Our task is to find, among 13 films with (001) faces, a crystal with an electron affinity of 3.7 eV, within 0.2 eV. Each candidate is calculated in turn with r2SCAN+rVV10, using the unnamed code.

The following table summarises the band gap for all candidates, as obtained in earlier calculations.

```
candidate    crystal structure    film  band gap (eV)
CdO(001)              P4_2/mnm   5.4 Å           0.69
BeO(001)              P4_2/mnm  12.1 Å           6.13
MgO(001)             rock salt  12.6 Å           4.24
BaMoO4(001)             I4_1/a   9.5 Å           4.40
ZnMoO4(001)               P2/c   9.7 Å           3.05
ZrSiO4(001)             I4_1/a  10.5 Å           4.56
TiO2(001)             I4_1/amd   7.2 Å           1.92
SrGeF6(001)              Fm-3m  12.6 Å           6.83
NaMgF3(001)               Pnma  10.7 Å           6.82
TaInO4(001)               P2/c  10.3 Å           3.33
MoPbO4(001)             I4_1/a  15.4 Å           2.80
ZnGeO3(001)               Pnma  10.0 Å           2.02
NbNiO4(001)               P2/c   9.9 Å           0.57
```

Since earlier results for films with (001) faces mostly pair a larger band gap with a smaller electron affinity, we can use the band gap to steer the search among these candidates.

1. The first candidate is ZrSiO4(001), and the calculation gives an electron affinity of 3.2 eV.
2. To raise the result, a candidate with a smaller band gap is selected: MgO(001) (4.24 eV), giving 1.2 eV.
3. Contrary to the rule of thumb, MgO(001) took us further from the target, which shows that the band gap does not decide everything. The search goes on. Since the value is too low, the search turns to a smaller band gap, choosing CdO(001) (0.69 eV). It gives 4.9 eV.
4. A straight line through the last two results puts the target at a band gap of about 1.84 eV. Of the crystals left, TiO2(001) comes nearest, with 1.92 eV, and it gives 4.6 eV.
5. As the last result is too high, we pick ZnMoO4(001), whose band gap of 3.05 eV is larger, and find 5.0 eV.
6. Against the rule of thumb, the result for ZnMoO4(001) moved away from the target, so the band gap alone does not settle the matter. We proceed with the next step. As the last result is too high, we pick TaInO4(001), whose band gap of 3.33 eV is larger, and find 3.7 eV.

This crystal thus meets the target of 3.7 eV within the tolerance, and the search is complete after six runs.